The question here: at what pressure does the lattice parameter c of WMo3Te8 (Imm2) reach 6.1459 Å, within 0.0080 Å? We answer it with optB88-vdW calculations in CP2K 2026.2. Only the settings 0, 1.5, 3, 4.5 and 6 GPa can actually be computed here.

At 0 GPa, the first result is 6.2679 Å. So far the result is too high. We know that pressure usually shortens the lattice parameters. That points us to 1.5 GPa, and this run gives 6.2223 Å.

Going by a straight line through the two latest runs, the target sits at about 4.0 GPa. We run at 4.5 GPa and obtain 6.1413 Å. This lands close enough to 6.1459 Å, and we stop.